### The longitudinal speed of sound of crystals that contain gold and the search for a target value

A longitudinal speed of sound of 4.941 km/s is wanted, within 0.090 km/s. The candidates are 10 crystals that contain gold. Each is calculated in turn, with MACE-MPA-0 in MACE. The mean atomic mass is already known for each candidate. It is listed below.

```json
[
  {"candidate": "LaAl7Au3", "structure": "R-3c", "mean atomic mass (u)": 84},
  {"candidate": "Cs2CuAuO2", "structure": "C2/m", "mean atomic mass (u)": 93},
  {"candidate": "AuSnAs", "structure": "C2", "mean atomic mass (u)": 130},
  {"candidate": "RbAu3Se2", "structure": "P-3m1", "mean atomic mass (u)": 139},
  {"candidate": "Cu2AgAuSn2", "structure": "P4/mmm", "mean atomic mass (u)": 112},
  {"candidate": "MnAlFeAu", "structure": "F-43m", "mean atomic mass (u)": 84},
  {"candidate": "CuAu3Sn4", "structure": "C2/m", "mean atomic mass (u)": 141},
  {"candidate": "In3AuSn", "structure": "Cm", "mean atomic mass (u)": 132},
  {"candidate": "BaZrAl4Au4", "structure": "P4mm", "mean atomic mass (u)": 112},
  {"candidate": "CoAuSn2", "structure": "P-3m1", "mean atomic mass (u)": 123}
]
```

For crystals that contain gold, earlier results indicate that a higher mean atomic mass mostly goes with a lower longitudinal speed of sound. The candidates are chosen with this in mind.

A first calculation is made for In3AuSn. It gives 2.368 km/s. This is too low. So a crystal with a lower mean atomic mass is taken next: LaAl7Au3, with 84 u. It gives 4.938 km/s. This crystal is accordingly the one looked for, and no further crystals are examined.